## GeO2 (rutile): finding the pressure that gives a target lattice parameter a

To find the pressure at which GeO2 (rutile) has a lattice parameter a of 4.4286 Å, within 0.0050 Å, a series of PBEsol calculations was run in VASP. Runs can be performed at 0, 5, 10 and 15 GPa, and at no settings in between.

At 15 GPa, the first calculation gives a value of 4.3236 Å. At this point the result is too low. It is known that pressure usually shortens the lattice parameters. This points the search toward 10 GPa, where the value is 4.3538 Å. A straight line through the last two runs reaches the target at about -2.4 GPa. The nearest available setting is 0 GPa, which gives 4.4261 Å. Since this falls within the tolerance, the search is finished.